Aim: to find the biaxial strain in the (010) plane at which the volume per atom of Ta3Mo5 (Pmmm) reaches 16.87 Å³, within 0.05 Å³. Method: r2SCAN calculations in VASP 6.6.1. Calculations can be carried out at the following settings only: -3, -1.5, 0, +1.5 and +3 %.

First setting: 0 %. Result: 16.47 Å³.

The current result is too low. It is known that stretching a crystal usually gives it more volume, so the search moves to +3 %, where the value is 16.97 Å³.

The target therefore lies between the results at 0 % and +3 %, so the next run is at +1.5 %, between the two. It gives 16.72 Å³.

Settings +1.5 % and +3 % are neighbours, and the target of 16.87 Å³ lies between their results. Neither result is acceptable. The closest is that for +3 %, namely 16.97 Å³, and linear interpolation between the two suggests the target would be met at about +2.4 %.